The transverse speed of sound of crystals that contain aluminium and a search for a chosen value

Among 13 crystals that contain aluminium, I searched for the one whose transverse speed of sound is 2.82 km/s, with a tolerance of 0.10 km/s. I calculated the transverse speed of sound for each candidate in turn using PET-OMat-S in UPET 0.3.1.

From earlier calculations, I already knew the volume per atom of each candidate. These values are listed here:

| candidate | structure | volume per atom (Å³) |
|---|---|---|
| Al6AsP5 | Cm | 21.29 |
| Al4Ir2Ru2Mo | P3m1 | 17.10 |
| Al5Co4Ru | P4/mmm | 12.03 |
| AlIn4Sb5 | Cm | 35.16 |
| Al3GaB2N6 | P3m1 | 9.30 |
| AlIn2N3 | Cm | 14.05 |
| Al2GaB3N6 | Cm | 8.48 |
| TiAl2Ru3 | P-3m1 | 13.94 |
| Al2InBi3 | P3m1 | 35.76 |
| Al5Sb3AsP | Cm | 26.69 |
| Al6Sb5P | Pm | 28.46 |
| YVAl6 | I4mm | 17.17 |
| Al8Ni5Cu2Ru | Cmmm | 12.50 |

Earlier results for crystals that contain aluminium show that those with a larger volume per atom mostly have a lower transverse speed of sound. I used this to guide my choice. The first candidate I calculated was Al2InBi3, and its transverse speed of sound came out as 1.69 km/s. Because the result was too low, I looked for a smaller volume per atom and chose Al6Sb5P at 28.46 Å³. I got 2.75 km/s. So this is the crystal I was searching for, and I stopped at this point.